Finding the biaxial strain in the (001) plane that gives LiI (rock salt) a chosen volume per atom

The question is which biaxial strain in the (001) plane gives LiI (rock salt) a volume per atom of 25.064 Å³, with a tolerance of 0.070 Å³. Runs with MACE-MPA-0+D3(BJ) in MACE 0.3.16 settle it. Our calculations admit no settings other than -3, -2, -1 and 0 %.

We start the search at −2 %, which gives 24.862 Å³. So far the value is too low. Given that stretching a crystal usually gives it more volume, the search turns to 0 %, where the calculation yields 25.539 Å³. A straight line through the two latest runs meets the target near −1.4 %. The closest setting on offer is −1 %. It returns 25.198 Å³. The settings −2 % and −1 % are neighbours, and the target 25.064 Å³ lies between their results, yet neither result falls within the tolerance. The closer of the two is −1 %, with 25.198 Å³. A straight line between the two results reaches the target at about −1.4 %.